**A search among crystals that contain arsenic for a wanted value of minimum direct gap**

Which of the 11 crystals that contain arsenic has a minimum direct gap within 0.070 eV of 0.356 eV? I calculated the candidates in turn with r2SCAN, using GPAW. The geometries used here come from an earlier relaxation with PBEsol. Below, the candidates are listed with their mean atomic mass, known in advance.

```
candidate   structure  mean atomic mass (u)
Al7As3P4           Cm                  38.4
B4SbAsP2         Pmm2                  37.7
AlInAsP          P3m1                  61.9
Al2InAs3         Imm2                  65.6
In7As3P4           Cm                  82.3
AlTlAsP          P3m1                  84.3
Tl2SnAs2S6        P-3                  79.1
Al3InSbAs3         Cm                  67.8
Al2BAs3         I-4m2                  48.3
Mg4ZnCdAs4         Pm                  57.5
SrAs2O6         P-31m                  37.1
```

Earlier results for crystals that contain arsenic show that those with a higher mean atomic mass mostly have a smaller minimum direct gap, and this is used to guide the choice of candidates.

Starting with Al2InAs3, the result is 1.653 eV. That is too high, so the next candidate should have a higher mean atomic mass: AlTlAsP, at 84.3 u. It gave 0.187 eV. A linear estimate from the last two results points to a mean atomic mass near 82.1 u. The closest remaining candidate is In7As3P4, at 82.3 u, which gives 0.629 eV. After three runs, the search has not found a suitable crystal. The results and the guiding rule place the wanted mean atomic mass between 82.3 u and 84.3 u, yet no candidate left to try lies in that interval. The nearest value came from AlTlAsP, with 0.187 eV.